Adjustment of thickness of a film with (11-20) faces to reach a target ionisation energy in AlBPN (P3m1)

The search concerns AlBPN (P3m1) and asks which thickness of a film with (11-20) faces brings its ionisation energy to 5.298 eV, within 0.020 eV. The answer is obtained from PBE calculations in GPAW. Calculations are available only at 4.8, 6.3, 7.9 and 9.5 Å.

A first calculation at 9.5 Å yields 5.054 eV. A value that is too low at the very edge of the range leaves only one direction open. Accordingly, 7.9 Å is tried next, with a result of 5.216 eV. The result approached the target without reaching it, so the search continues in the same direction. At 6.3 Å the value is 5.303 eV. This is within the tolerance of the target, and the search ends here.